### SiGe3 (R3m): finding the thickness of a hydrogen-capped film with (11-20) faces that gives a chosen minimum direct gap

At which thickness of a hydrogen-capped film with (11-20) faces does the minimum direct gap of SiGe3 (R3m) come to 1.463 eV, within 0.060 eV? I answered this with r2SCAN calculations in GPAW 26.7.0. The available settings are 4, 6, 7.9 and 9.9 Å. No runs are possible between or beyond these values.

The search began at 6 Å, with a result of 1.742 eV. The value is too high, and one run alone does not show the direction. A second run at 9.9 Å gave 1.271 eV.

Since the target falls between the runs at 6 Å and 9.9 Å, I chose 7.9 Å, between the two. It gave 1.441 eV. Since this lies within the tolerance, no further runs were needed. The search took three runs in total.